Which of 12 crystals of space group P-4m2 that contain antimony has a longitudinal speed of sound of 4.7 km/s, within 0.1 km/s? The longitudinal speed of sound is calculated with PET-MAD-S 1.6 in UPET, one candidate at a time. For every candidate, the mean nearest-neighbour distance is already available from previous calculations and is listed below.

| candidate | mean nearest-neighbour distance (Å) |
|---|---|
| LiIn3Sb2Te2 | 2.795 |
| In4Sb3N | 2.615 |
| GaInSb2 | 2.717 |
| In4Sb3As | 2.768 |
| Zr2AlSb3 | 2.918 |
| Ga2SbP | 2.468 |
| In3AgSb2Te2 | 2.811 |
| Cs2AgBiSb2 | 3.319 |
| In4Sb3P | 2.741 |
| Al2GaInSb4 | 2.693 |
| Al2SbP | 2.481 |
| Al2In4Sb4PN | 2.545 |

Guide for the choice: in earlier results for crystals of space group P-4m2 that contain antimony, the longitudinal speed of sound was mostly lower where the mean nearest-neighbour distance was larger. We start with Al2GaInSb4 and obtain 4.1 km/s. Below the target. Next is Al2In4Sb4PN, whose mean nearest-neighbour distance is smaller at 2.545 Å, with a result of 4.2 km/s. The value falls short of the target, so the next candidate has a smaller mean nearest-neighbour distance. Ga2SbP, at 2.468 Å, gives 4.7 km/s. It meets the target 4.7 km/s, and the search ends with this crystal.